### A search for a given maximum atomic spin moment among films that contain cobalt

In this exercise, the maximum atomic spin moment of 10 films that contain cobalt is calculated one at a time with LDA in GPAW 26.7.0 until one comes within 0.070 μB of 0.609 μB. The crystal structures were relaxed beforehand with PBEsol, a different method from the one used for these values. From earlier calculations, the density of states near the Fermi level is already known for each candidate:

| candidate | crystal structure | film | DOS within 0.2 eV of the Fermi level (states/eV per atom) |
|---|---|---|---|
| MnCoMoB4(001) | – | 12 Å, Mn at the surface | 0.47 |
| SrCo2As2(101) | I4/mmm | 3.7 Å | 1.05 |
| FeCoPt(0001) | – | 12 Å, Pt at the surface | 1.04 |
| CoCu(10-10) | P-3m1 | 8.6 Å | 0.73 |
| Co2Cu3(001) | Immm | 6.3 Å | 1.37 |
| AlCoCuW(110) | P4mm | 3.9 Å | 0.93 |
| FeCo3(111) | Cu3Au type | 4.0 Å | 1.03 |
| CoNi(110) | P4/mmm | 10.3 Å | 1.30 |
| CoPd(001) | – | 9 Å, Pd at the surface | 1.35 |
| VCo2Si3(111) | – | 12 Å, V at the surface | 0.45 |

In earlier results for films that contain cobalt, crystals with a higher density of states near the Fermi level mostly show a larger maximum atomic spin moment. That is the rule used here to select candidates.

As a first candidate, FeCo3(111) gives 2.515 μB. Since the result is too high, we pick a crystal with a lower density of states near the Fermi level, namely VCo2Si3(111) (0.45 states/eV per atom), and get 0.000 μB. The result is too low, so the search moves to a higher density of states near the Fermi level. For CoCu(10-10), with 0.73 states/eV per atom, the value is 1.648 μB. A straight line through the last two results puts the target at a density of states near the Fermi level of about 0.55 states/eV per atom. Among the candidates left, MnCoMoB4(001) comes nearest (0.47 states/eV per atom), and it gives 0.609 μB. Here the search ends, since this is the crystal we wanted.